The volume per atom of crystals that contain germanium: a screening for a target value

The question is which of 11 crystals that contain germanium has a volume per atom of 16.794 Å³, to within 0.900 Å³. Candidates are calculated one after the other with PBE in GPAW 26.7.0.

The table below lists the candidates together with their mean atomic mass, which is already known.

```
candidate     structure  mean atomic mass (u)
Si2GeC           Pmn2_1                  35.2
MgGeN2            P-6m2                  31.2
Hf2SiGeO8           I-4                  48.8
Ba6SiGeI4          Fdd2                 119.4
GeSb        zinc blende                  97.2
Si3GeC4            P3m1                  25.6
Si5GeSnC3            Cm                  36.8
VSiGe              I4mm                  50.6
Ce2Al2SiGe         Imm2                  72.5
Cu2GeO2            C2/c                  46.3
Zr3WSi5Ge3           P2                  68.0
```

In crystals that contain germanium, the volume per atom has mostly increased with the mean atomic mass in earlier results. The search relies on this tendency when choosing candidates. Hf2SiGeO8 is calculated first. The result is 10.342 Å³. The result is below the target. Moving to a higher mean atomic mass leads to Zr3WSi5Ge3, whose mean atomic mass is 68.0 u. The calculation gives 16.395 Å³. This crystal meets the target of 16.794 Å³ within the tolerance. Two runs were needed in total.